## Screening of crystals of space group I-4 for a target entropy at 298 K

An entropy at 298 K of 26.62 J/(K·mol of atoms), within 0.80 J/(K·mol of atoms), is the target for a search among 8 crystals of space group I-4. Each candidate is calculated in turn with PET-OMAD-S in UPET 0.3.1. The table below lists the known mean atomic mass of each candidate.

| candidate | mean atomic mass (u) |
|---|---|
| SrCaW2O8 | 52 |
| SiGeO4 | 27 |
| In2CdTe4 | 122 |
| HfSnS4 | 71 |
| ZnGa2Te4 | 102 |
| ZrSnS4 | 56 |
| BaMo2PbO8 | 55 |
| TiSnS4 | 49 |

Earlier results for crystals of space group I-4 show that those with a higher mean atomic mass mostly have a higher entropy at 298 K. For crystals of space group I-4, this is used to guide the choice. Calculation of the first candidate, ZnGa2Te4, yields 42.42 J/(K·mol of atoms). As the last value lies above the target, BaMo2PbO8, with a lower mean atomic mass of 55 u, follows. It yields 26.61 J/(K·mol of atoms). This is the crystal that was looked for. The search is concluded after two runs.